**Matching a target Young's modulus within a set of crystals of space group Amm2**

Among 9 crystals of space group Amm2, we look for one whose Young's modulus comes to 47.8 GPa, with a tolerance of 2.0 GPa. We compute the Young's modulus candidate by candidate, using MACE-MPA-0+D3(BJ) in MACE 0.3.16.

The table below lists the volume per atom for each candidate, taken from earlier calculations.

```
candidate  volume per atom (Å³)
MgSn3O4                   17.53
RbScHf2O6                 13.98
Ba2TiPbO6                 14.84
KScZr2O6                  14.47
Sr2ZrTiO6                 13.28
KHf2BiO6                  14.24
KScHf2O6                  13.81
CsScHf2O6                 14.32
SrZr2PbO6                 14.48
```

Earlier results for crystals of space group Amm2 show that those with a larger volume per atom mostly have a lower Young's modulus. I use this to guide the choice. The search opens with CsScHf2O6, which gives 160.0 GPa. To bring the result down, we look for a crystal with a larger volume per atom. Ba2TiPbO6, at 14.84 Å³, gives 137.5 GPa. With the result above the target, we turn to a larger volume per atom. The candidate MgSn3O4 has a volume per atom of 17.53 Å³ and gives 47.8 GPa. The result falls within the tolerance, so this is the crystal the search is after.